Among 16 crystals of space group Immm, a crystal with a formation energy of -2.96 eV/atom (tolerance 0.10 eV/atom) is sought. Candidates are calculated one after the other with PBEsol using VASP 6.6.1. For each candidate, the mean nearest-neighbour distance from earlier calculations is given in the table below.

```
candidate   mean nearest-neighbour distance (Å)
In2Pd                                      2.85
Hf3CN2                                     2.26
Zr2HfNb2N5                                 2.21
Ge2SnSe3                                   2.79
Co2NiCuSn2                                 2.48
WMo3Si8                                    2.59
Nb2CuSi2                                   2.44
Ge3PbO8                                    1.92
Fe2NiCu2                                   2.46
CrGe2SeS2                                  2.59
BaY2MnO5                                   2.20
Sr3Ni2O5                                   2.09
NbPt2                                      2.78
Hf4NbN5                                    2.22
Hf2SiSnO8                                  1.91
Ni2Au                                      2.52
```

The choice is guided by earlier results for crystals of space group Immm, in which the formation energy is mostly higher where the mean nearest-neighbour distance is larger.

The first crystal calculated is In2Pd, with a formation energy of -0.29 eV/atom.

As the value lies above the target, BaY2MnO5 is selected, having a smaller mean nearest-neighbour distance of 2.20 Å. It gives -2.93 eV/atom.

This is the crystal that was sought, and the search ends after two runs.